### Identification of a crystal with a given minimum optical phonon frequency among crystals of space group Pm-3n

Among 10 crystals of space group Pm-3n, one is sought whose minimum optical phonon frequency equals 147 cm⁻¹ to within 3 cm⁻¹. Candidates are calculated in turn with PET-OMat-S, using UPET 0.3.1. The mean nearest-neighbour distance of each candidate, known from earlier calculations, is listed in the table below.

```
candidate  mean nearest-neighbour distance (Å)
Nb3Co                                   2.6208
NbGe3                                   2.6587
V3As                                    2.4352
Mn3Ga                                   2.3321
Ta3Au                                   2.6944
Nb3Au                                   2.6989
V3Au                                    2.5085
Zr3Al                                   2.8508
AlMo3                                   2.5533
PtMo3                                   2.5756
```

Among crystals of space group Pm-3n, a larger mean nearest-neighbour distance has generally gone together with a lower minimum optical phonon frequency in earlier results, and the search makes use of this. The search begins with Nb3Co. Its minimum optical phonon frequency is calculated to be 121 cm⁻¹. Being too low, this result points to a crystal with a smaller mean nearest-neighbour distance. The choice falls on AlMo3 (2.5533 Å), which yields 146 cm⁻¹. This crystal is the one sought, and the search concludes after two runs.